This entry tracks a search for the biaxial strain in the (11-20) plane that brings the band gap of GaAlN2 (P3m1) to 4.114 eV, within 0.020 eV, using HSE06@PBE calculations in GPAW. Structures were relaxed with PBE first, and the properties were then calculated on those fixed structures with a different method. Bear in mind that we can only look at -1.5, -0.75, 0, +0.75 and +1.5 %, since those are the settings for which runs can be done here.

At 0 %, the starting point, the result is 3.985 eV. That is too low, and one run alone does not show which way to move, so a second run was made at +1.5 %. It gives 3.680 eV. From the last two runs, a linear estimate places the target at about -0.63 %. At -0.75 %, the closest available setting, the result is 4.059 eV. Still short of the target, though in the right direction. A run further along, at -1.5 %, yields 4.124 eV. That meets the target within the tolerance, which ends the search after four runs.

For reference, here are the runs from this entry in the order in which they were done.

```
strain (%)  band gap (eV)
0                   3.985
1.5                 3.680
-0.75               4.059
-1.5                4.124
```